**Tuning the density of Si3Ge (Pmn2_1) by biaxial strain in the (001) plane**

I wanted to know at which biaxial strain in the (001) plane the density of Si3Ge (Pmn2_1) reaches 3.11 g/cm³, within 0.01 g/cm³. I answered this with calculations using PBEsol in GPAW 26.7.0. The answer has to come from runs at -1.5, -0.75, 0, +0.75 and +1.5 %, as I cannot run at any other setting.

My first run was at 0 %, and the result is 3.14 g/cm³.

The current value is too high. From physics, stretching a crystal usually lowers its density. The next setting is therefore +0.75 %, and there the value is 3.11 g/cm³. That result lies close enough to the target of 3.11 g/cm³, and the search stops after two runs.